### Search of crystals of space group Pmm2 that contain tellurium for a wanted Young's modulus

A crystal with a Young's modulus of 39.11 GPa, within 1.00 GPa, was sought among 11 crystals of space group Pmm2 that contain tellurium. The Young's modulus was calculated for one candidate after another with MACE-MPA-0 in MACE 0.3.16.

For each candidate the mean nearest-neighbour distance was known beforehand from earlier calculations, as shown in the following table.

```
candidate,mean nearest-neighbour distance (Å)
Zn4TeSeS2,2.445
Ti4TeO7,1.971
ZnCd3Te2SeS,2.610
Mg3CdTe3S,2.675
Zn3CdTe2SeS,2.527
MgZnHg2Te4,2.800
Mg2CdHgTe3S,2.691
Zn4Te2SeS,2.494
Cd4Te2SeS,2.696
Hg4Te2SeS,2.713
Zn6Te2SeS3,2.455
```

Earlier results for crystals of space group Pmm2 that contain tellurium show that those with a larger mean nearest-neighbour distance mostly have a lower Young's modulus, and this was used to guide the choice of candidates.

First, Ti4TeO7 was calculated, with a result of 70.65 GPa. The result exceeded the target, and Zn3CdTe2SeS, whose mean nearest-neighbour distance was 2.527 Å, was chosen for its larger mean nearest-neighbour distance. It gave 52.38 GPa. Too high a result was obtained, and the next candidate, MgZnHg2Te4, was picked for its larger mean nearest-neighbour distance of 2.800 Å. Its result is 38.83 GPa. This agrees with the target of 39.11 GPa within the tolerance, and the search was concluded with this crystal. In total, three runs were made.